# Adjusting strain along [111] under uniaxial stress to obtain a given minimum direct gap for LaAlO3 (cubic perovskite)

Calculations with TPSS, run in VASP, are used to locate the strain along [111] under uniaxial stress at which the minimum direct gap of LaAlO3 (cubic perovskite) comes to 3.42 eV, with a tolerance of 0.02 eV. Calculations are available at -4.5, -3, -1.5 and 0 % and at no other settings.

The first run, at 0 %, gives 3.62 eV. Too high a value from the first run, made at the end of the available range, leaves only one direction open. The next run therefore uses −1.5 % and gives 3.52 eV. Drawing a straight line through the two latest points, one expects the target at roughly −3.0 %. At −3 %, the nearest setting available, the calculation gives 3.42 eV. Here the result agrees with the target of 3.42 eV to within the tolerance, and the search closes after three runs.